### Finding the pressure that gives YNbO4 (Cmmm) the wanted band gap

This entry tracks the search for the pressure that brings the band gap of YNbO4 (Cmmm) to 2.820 eV, within 0.020 eV, using LAK calculations in VASP 6.6.1. We only have calculations at 0, 3, 6 and 12 GPa, so those are the settings to choose from.

Starting at 12 GPa, we get 2.865 eV. An extreme setting was tried first. The value there is too high. Only one direction is left open. Setting 3 GPa is run next. It yields 2.744 eV. A straight line through the last two runs reaches the target at about 8.7 GPa. The nearest available setting is 6 GPa, which gives 2.785 eV. Between the neighbouring settings 6 GPa and 12 GPa the result passes the target of 2.820 eV, but both miss it by more than the tolerance. So no setting fits. The closest one is 6 GPa, with 2.785 eV, and a straight line between the two results crosses the target at about 8.6 GPa.